This study searches 10 crystals of three elements for a band gap of 0.92 eV within 0.20 eV. Each candidate is evaluated in turn with HSE06@PBE as implemented in GPAW. Structural relaxation was carried out beforehand at the PBE level. Each candidate is listed below together with its mean atomic mass, which is known beforehand.

| candidate | structure | mean atomic mass (u) |
|---|---|---|
| GaNO4 | P3_221 | 24.6 |
| LiInSe2 | I-42d | 69.9 |
| MgZnSe2 | P6_3mc | 61.9 |
| As2Te2S | C2/m | 87.4 |
| ZrHfO4 | P-4m2 | 55.6 |
| LiInO2 | R-3m | 38.4 |
| Mg7ZnO8 | P2/m | 22.7 |
| BaSrO2 | R-3m | 64.2 |
| Ga2HgTe4 | I-4 | 121.5 |
| LuY3O6 | Cm | 53.8 |

In the case of crystals of three elements, earlier work shows that a higher mean atomic mass is largely associated with a smaller band gap, and the search is steered accordingly. The search starts with MgZnSe2, yielding 2.49 eV. As this exceeds the target, a crystal with a higher mean atomic mass is chosen next: LiInSe2, with 69.9 u, which gives 2.33 eV. Since the result lies above the target, the next candidate should have a higher mean atomic mass. The choice is As2Te2S (87.4 u), giving 0.58 eV. The search concludes without identifying a suitable crystal. The data gathered so far, together with the search criterion, place the required mean atomic mass in the range 69.9 u to 87.4 u, yet no candidate still awaiting calculation lies in this range. The nearest value, 0.58 eV, belongs to As2Te2S.